At what biaxial strain in the (001) plane does Al3Cu4 (C2/m) reach a volume per atom of 13.10 Å³, to within 0.02 Å³? To find out, we run PET-OMat-S calculations in UPET 0.3.1 at several settings. Calculations are possible at -2, -1, 0, +1 and +2 %, and at no other settings.

To begin, we calculate at 0 %. The result is 13.17 Å³. We know that stretching a crystal usually gives it more volume. With the current value too high, the workflow steps to −2 % and obtains 13.03 Å³. A linear estimate from the last two runs suggests −1.0 %. The nearest setting on offer is −1 %, and it gives 13.09 Å³. This meets the target within the tolerance. The search took three runs in total.